Which of 11 crystals with the zinc-blende structure that contain oxygen has a density of 2.913 g/cm³, within 0.300 g/cm³? The density is calculated with PBEsol in the unnamed plane-wave code for one candidate at a time. Already known for each candidate is the mean atomic mass, given in the following table.

| candidate | mean atomic mass (u) |
|---|---|
| CaO | 28.0 |
| CuO | 39.8 |
| IrO | 104.1 |
| YbO | 94.5 |
| SrO | 51.8 |
| AgO | 61.9 |
| BaO | 76.7 |
| CoO | 37.5 |
| HgO | 108.3 |
| MgO | 20.2 |
| TiO | 31.9 |

Since earlier results for crystals with the zinc-blende structure that contain oxygen show a higher mean atomic mass mostly going with a higher density, the candidates are chosen accordingly. Calculated first, BaO gives 5.058 g/cm³. Next, because the value is too high, comes SrO, whose mean atomic mass of 51.8 u is lower. Its result is 4.052 g/cm³. Taking a straight line through the last two results, a mean atomic mass of about 23.6 u should meet the target. This makes MgO, at 20.2 u, the next choice, and it gives 2.796 g/cm³. Since this is within the tolerance of the target value, this crystal is the one that was looked for, found after three runs.